Here the candidates are 11 crystals that contain lithium, and the target is a minimum direct gap of 4.84 eV within 0.20 eV. We compute it with HSE06@PBE in GPAW for one crystal at a time. We did not relax the structures again, since they had already been relaxed with PBEsol. As a guide we use the mean atomic mass, known for all candidates and listed below.

```
candidate,mean atomic mass (u)
NaLiB2Br8 (Amm2),57.6
RbLiTa2O6 (R3m),55.0
LiTaO3 (cubic perovskite),47.2
NaLi2F3 (Immm),15.6
LiInTl2Cl6 (P4/mmm),74.3
LiTl2BiCl6 (P4/mmm),83.7
Li3Ag3I5Br (P3m1),88.2
LiTeH (Pmc2_1),45.2
Li2ZnGeO4 (C2/m),27.0
BaLiAgGeSe4 (I-4),80.1
SrLiGaP2 (I-4m2),45.2
```

Earlier results for crystals that contain lithium show that those with a higher mean atomic mass mostly have a smaller minimum direct gap. We use this to decide which candidate to try next.

1. Our first candidate, Li3Ag3I5Br, gives 2.70 eV.
2. With the value too low, the next choice is LiInTl2Cl6, which has a lower mean atomic mass of 74.3 u and gives 2.63 eV.
3. The value for LiInTl2Cl6 departs from the target, contrary to the guide. The mean atomic mass is evidently not the only thing that matters, so we keep searching. As the value falls short of the target, the next candidate is chosen with a lower mean atomic mass. This is RbLiTa2O6 (55.0 u), which yields 4.38 eV.
4. Fitting a straight line to the last two results points to a mean atomic mass of about 49.9 u. The nearest candidate left is LiTaO3 with 47.2 u, and we find 4.92 eV.

The calculation for LiTaO3 gives 4.92 eV, which meets the target of 4.84 eV, after four runs.